Picking out one of the crystals of space group P3m1 that contain nitrogen by its mean nearest-neighbour distance

Out of 11 crystals of space group P3m1 that contain nitrogen, which one has a mean nearest-neighbour distance of 2.0105 Å, within 0.0200 Å? We calculate mean nearest-neighbour distance one candidate at a time with PET-MAD-S 1.6 in UPET. Here's the mean atomic mass of each candidate, which we already know:

```
candidate   mean atomic mass (u)
AlGa3PN3                      39
AlInSbN                       69
GaIn2Sb2N                     93
AlGa5As2N4                    48
YAlInN3                       45
AlIn2N3                       50
InTlN2                        87
ScAl2BN4                      21
Al2Ga3BN6                     30
ScGa2BN4                      31
ScIn2BN4                      43
```

So to pick the next candidate, we lean on what earlier results show for crystals of space group P3m1 that contain nitrogen: those with a higher mean atomic mass mostly have a larger mean nearest-neighbour distance.

First up is InTlN2: 2.1899 Å.

Too high. Next is AlInSbN, whose mean atomic mass is lower at 69 u, and it gives 2.1549 Å.

The value being too high, the search turns to AlIn2N3, which has a lower mean atomic mass (50 u). Its calculated value is 2.0176 Å.

This crystal fits, and the search ends after three runs.